### The pressure required for a prescribed minimum direct gap in AlCuO2 (P6_3/mmc)

At which pressure does AlCuO2 (P6_3/mmc) attain a minimum direct gap of 2.478 eV within 0.006 eV? I address this question with PBEsol in VASP 6.6.1. Only the settings 0, 5, 10 and 15 GPa could be computed, so the answer has to be chosen from among them.

At 0 GPa, the first calculation yields 2.521 eV.

My first result, obtained at one limit of the settings, exceeded the target. With only one direction left to explore, I ran 5 GPa next and obtained 2.490 eV.

I continue in the same direction to 10 GPa, as the previous step was too short. It gives 2.460 eV.

I end this search without a suitable setting. The target of 2.478 eV falls between the results of the neighbouring settings 5 GPa and 10 GPa, and both lie outside the tolerance. The better of them is 5 GPa, giving 2.490 eV. A straight-line estimate between them puts the target near 7.0 GPa.